Among 11 crystals that contain tantalum, the one with an effective electron mass of 0.430 mₑ, within 0.070 mₑ, was sought by calculating one candidate after another with revPBE in SIESTA 5.4.2.

Earlier calculations give the band gap of every candidate, and these values are collected in the following table.

| candidate | band gap (eV) |
|---|---|
| NaLiTaNbO6 (R3) | 3.1 |
| TaGaO4 (Cmc2_1) | 2.4 |
| ScTaO4 (Cmc2_1) | 3.4 |
| TaTl3Se4 (I-43m) | 2.3 |
| RbLiTa2O6 (Amm2) | 2.6 |
| LuYTa2O8 (P2) | 4.1 |
| LaTi2TaO8 (I-4m2) | 2.5 |
| LaTaGe2O8 (I-4m2) | 2.7 |
| Na2TaNbO6 (R3) | 2.6 |
| Ta3N5 (Cmcm) | 1.2 |
| TaGaC2 (P6_3mc) | 0.6 |

Earlier results for crystals that contain tantalum show that those with a larger band gap mostly have a larger effective electron mass, and this guided the choice of candidates. For RbLiTa2O6, the first candidate, the calculated effective electron mass is 0.539 mₑ. The value is too high, which points to a crystal with a smaller band gap, and TaGaO4, whose band gap is 2.4 eV, yields 0.736 mₑ. With TaGaO4, the value moves away from the target rather than toward it, so the band gap cannot be the whole story. The search therefore continues. Since the result lies above the target, the next candidate has a smaller band gap. It is TaTl3Se4, at 2.3 eV, and it gives 0.939 mₑ. Against the expected trend, the result for TaTl3Se4 lies further from the target, a sign that more than the band gap matters. The search proceeds. To bring the value down, the search moves to a smaller band gap and takes Ta3N5 (1.2 eV), which gives 0.422 mₑ. This is the crystal the search was looking for, so no further candidates were examined.